Among 8 crystals that contain caesium, we seek one whose band gap is 4.6 eV within 0.1 eV, calculating candidates one by one with HSE06 in VASP 6.6.1. The table below lists the volume per atom of each candidate, taken from calculations carried out previously.

```json
[
  {"candidate": "CsCl", "structure": "zinc blende", "volume per atom (Å³)": 59.6},
  {"candidate": "CsH", "structure": "rock salt", "volume per atom (Å³)": 32.4},
  {"candidate": "CsH", "structure": "zinc blende", "volume per atom (Å³)": 42.7},
  {"candidate": "CsI", "structure": "rock salt", "volume per atom (Å³)": 59.0},
  {"candidate": "CsBr", "structure": "zinc blende", "volume per atom (Å³)": 68.5},
  {"candidate": "Cs2SnI6", "structure": "Fm-3m", "volume per atom (Å³)": 46.1},
  {"candidate": "CsI", "structure": "P6_3/mmc", "volume per atom (Å³)": 73.6},
  {"candidate": "CsI", "structure": "zinc blende", "volume per atom (Å³)": 83.5}
]
```

Earlier results for crystals that contain caesium show that those with a larger volume per atom mostly have a larger band gap, and this guides the choice of candidate.

For Cs2SnI6, the first crystal calculated, the band gap is 1.0 eV. As the result falls short of the target, the next candidate should have a larger volume per atom. CsI (zinc blende), with 83.5 Å³, yields 4.6 eV. As the value lies within the tolerance of the target, this crystal is the one sought, found after two runs.